Among crystals of space group P6/m that contain carbon, a crystal with the wanted lattice parameter a

We search 15 crystals of space group P6/m that contain carbon for a lattice parameter a of 9.13 Å, within 0.02 Å, and calculate the lattice parameter a for one candidate at a time with PBE in VASP 6.6.1. We already know the mean atomic mass of all candidates, as the following table shows.

| candidate | mean atomic mass (u) |
|---|---|
| V7Ni6C8 | 38.3 |
| Nb7Mn6C8 | 51.2 |
| Ta7Mn6C8 | 80.6 |
| Cr7Ru6C8 | 50.8 |
| Nb7Co6B2C6 | 52.3 |
| V7Ru6C8 | 50.4 |
| Ta7Mn6B2C6 | 80.5 |
| Ta7Ni6C8 | 81.7 |
| Ta6NbNi6C8 | 77.5 |
| TaNb6Co6C8 | 56.6 |
| Ta6NbMn6C8 | 76.4 |
| V7Co6B2C6 | 38.3 |
| Nb7Mn6B6C2 | 50.9 |
| Ta7Fe6B2C6 | 80.7 |
| NbV6Fe6C8 | 39.5 |

To choose the next candidate, I rely on earlier results for crystals of space group P6/m that contain carbon: those with a higher mean atomic mass mostly have a larger lattice parameter a. The search opens with Ta7Mn6B2C6, which gives 9.50 Å. Because the result is too high, we move to a lower mean atomic mass and choose Cr7Ru6C8 (50.8 u). Its result is 9.57 Å. The result for Cr7Ru6C8 moves away from the target, against the rule of thumb, so the mean atomic mass is not all that counts. We continue the search. Since the last value is too high, the next candidate is V7Co6B2C6, with a lower mean atomic mass of 38.3 u. We obtain 9.12 Å. This matches 9.13 Å within the tolerance, so the search ends here after three runs.